The shear strain between [001] and [100] at which CaCuO2 (P4/mmm) reaches a target mean nearest-neighbour distance

At which shear strain between [001] and [100] does the mean nearest-neighbour distance of CaCuO2 (P4/mmm) reach 2.0498 Å, within 0.0008 Å? r2SCAN calculations in GPAW answer this. The set of possible settings consists of 0, +1.8, +3.6 and +5.4 % and nothing in between.

A first run at +1.8 % returns 2.0609 Å. The value is too high. A single run cannot show the direction, so a second run at +5.4 % follows and gives 2.0500 Å. We accept this result, since it falls within the tolerance around the target 2.0498 Å. The search ends after two runs.